I search for the thickness of a film with (10-10) faces that gives RhAgO2 (P6_3/mmc) a mean nearest-neighbour distance of 2.0256 Å (tolerance 0.0008 Å), calculating with PBEsol in Quantum ESPRESSO 7.5. My calculations are restricted to 5.3, 7.9, 10.6 and 13.2 Å, so the answer has to come from those runs.

Starting point: 7.9 Å, giving 2.0231 Å. That is too low, and one run does not tell me which way to move, so I try 5.3 Å next. It gives 2.0127 Å.

The value moved away from the target, so I switch to the other side, 10.6 Å, and get 2.0253 Å. That is inside the tolerance, and I need no further runs.

I list the runs above again in the table, in the order in which they were made.

```
thickness (Å)  mean nearest-neighbour distance (Å)
7.9                                         2.0231
5.3                                         2.0127
10.6                                        2.0253
```